The thickness of a film with (10-10) faces at which GaN (wurtzite) attains a mean nearest-neighbour distance of 1.9260 Å, within 0.0010 Å, is sought through calculations with Tersoff in LAMMPS. The computed data cover only the settings 5.5, 8.3, 11 and 13.8 Å.

Initially, at 8.3 Å, the value is 1.9126 Å. This is too low, and the direction is not yet known, so a second run is made at 11 Å, giving 1.9209 Å.

The last step went the right way but not far enough, so 13.8 Å is next, giving 1.9260 Å. As this lies within the tolerance, no further runs are needed. The search took three runs.